Searching crystals that contain nitrogen for a chosen minimum direct gap

We had 11 crystals that contain nitrogen and wanted one with a minimum direct gap of 2.491 eV, give or take 0.090 eV. Each candidate took its own HSEsol calculation in VASP 6.6.1, one after the other. Before any of this, the crystal structures had been relaxed with PBE. For every candidate the mean atomic mass was on hand from the start, listed in the table below.

| candidate | structure | mean atomic mass (u) |
|---|---|---|
| Sc2ZrS2N2 | P-6m2 | 39 |
| YAl2N3 | P-3m1 | 31 |
| V3In3N8 | P-6 | 44 |
| YIn2N3 | P-3m1 | 60 |
| Mg4TiN4 | P-43m | 22 |
| GaSbN2 | P3m1 | 55 |
| Mg4HfN4 | P-43m | 37 |
| Sc3InN4 | Pmmm | 38 |
| YGa2N3 | P-3m1 | 45 |
| ScAlN2 | I4_1/amd | 25 |
| Al2GaInN4 | P3m1 | 37 |

The choice was guided by earlier results for crystals that contain nitrogen, where those with a higher mean atomic mass mostly had a smaller minimum direct gap. The first candidate was Mg4HfN4, and its minimum direct gap came out as 3.773 eV. That was too high, so the next crystal had a higher mean atomic mass. It was GaSbN2, with 55 u, and it gave 1.166 eV. We drew a straight line through the last two points, which hit the target at a mean atomic mass of about 46 u. The closest remaining candidate was YGa2N3 (45 u), and it came out at 2.440 eV. That matched the target of 2.491 eV, and the search ended after three runs.